The question is which of 11 crystals of space group P6_3/mmc has a transverse speed of sound of 2.780 km/s, to within 0.080 km/s. Candidates are calculated one after the other with PBE in VASP.

For each candidate, earlier calculations provide the mean nearest-neighbour distance. They are summarised below.

```
candidate,mean nearest-neighbour distance (Å)
LiGaC,2.2180
Li3Sb,2.7030
AlInO3,1.9582
MgGa2P2,2.4919
CaGa2P2,2.5442
K3Sb,3.5679
Sn,2.8743
GaBiO3,2.0420
TiMoN2,2.1559
SrGa2P2,2.5902
In2Cd2O5,2.1888
```

Earlier results for crystals of space group P6_3/mmc show that the mean nearest-neighbour distance and the transverse speed of sound mostly move in opposite directions. This trend guides the choice of candidates. The search starts with SrGa2P2, which gives 3.254 km/s. Since the result is too high, a candidate with a larger mean nearest-neighbour distance is chosen. Li3Sb has a mean nearest-neighbour distance of 2.7030 Å and gives 2.834 km/s. This crystal meets the target of 2.780 km/s within the tolerance. Two runs were needed in total.